This example shows how to search for the strain along [001] under uniaxial stress that brings the transverse strain of Si3N4 (I-43d) to 1.018 %, within 0.100 %. Each run is a PBE calculation in ABINIT 10.8.3. Each calculation has to use one of the settings listed here: -3, -1.5, +1.5 and +3 %.

Our first calculation is at +1.5 %. The result is -0.510 %. With the value currently too low, we can use the fact that a crystal that is stretched in one direction usually shrinks across it. This points us to -3 %, which gives 1.011 %. This lies within the tolerance, so the search is finished after two runs.